# Screening crystals that contain titanium by density of states near the Fermi level

Among 11 crystals that contain titanium, I search for a density of states near the Fermi level of 0.79 states/eV per atom within 0.02 states/eV per atom, using PBE in Quantum ESPRESSO 7.5 for one candidate after another.

The volume per atom of each candidate is known from earlier calculations and is listed below.

| candidate | volume per atom (Å³) |
|---|---|
| TiTe (NiAs type) | 21.474 |
| TiNbSi2Ge2 (C2) | 15.355 |
| Ti2Al3Cu (Cm) | 15.346 |
| HfTiC2 (Pmmn) | 11.430 |
| ZrHf2TiN4 (P2/m) | 11.375 |
| Ti2AlGa (P4/mmm) | 15.971 |
| LaYTi2O6 (P4/mmm) | 11.996 |
| Ti4H5 (P-42m) | 9.098 |
| TiNi3Ir3W (Pmm2) | 13.387 |
| TiMoSi4 (F222) | 13.869 |
| TiAl5CoW (P4/mmm) | 14.700 |

I chose candidates with this in mind: among crystals that contain titanium, earlier results show that the density of states near the Fermi level is mostly higher where the volume per atom is larger. The first candidate is TiMoSi4, with a density of states near the Fermi level of 0.36 states/eV per atom. Too low, so next comes TiTe with a larger volume per atom of 21.474 Å³, giving 0.79 states/eV per atom. This is the crystal I was looking for.